We search 10 crystals that contain bromine for a refractive index of 1.63, within 0.01, running PBEsol in VASP on a single candidate at each step.

Earlier calculations provide the following values of the band gap for the candidates.

| candidate | structure | band gap (eV) |
|---|---|---|
| Cs2SnBr5Cl | I4mm | 1.35 |
| RbInBr4 | P2_1/c | 1.87 |
| Cs2ZrBr6 | Fm-3m | 2.71 |
| Li2SnBr4Cl2 | I4/mmm | 1.38 |
| Na5BrCl4 | R-3m | 4.14 |
| Na2CuBr3 | P-3m1 | 1.38 |
| PbBr2 | rutile | 2.38 |
| Na4Br2O | I4/mmm | 1.99 |
| Li4H8Br3ClO4 | Pm | 4.55 |
| LiH2BrO | Cmcm | 4.48 |

Among crystals that contain bromine, a larger band gap mostly goes with a lower refractive index, according to earlier results. The search uses this to choose among the candidates.

1. We start with Na2CuBr3, which gives 2.00.
2. Too high, so we turn to Na5BrCl4, whose band gap of 4.14 eV is larger. It gives 1.63.

This crystal is the one the search looks for, so the search ends here.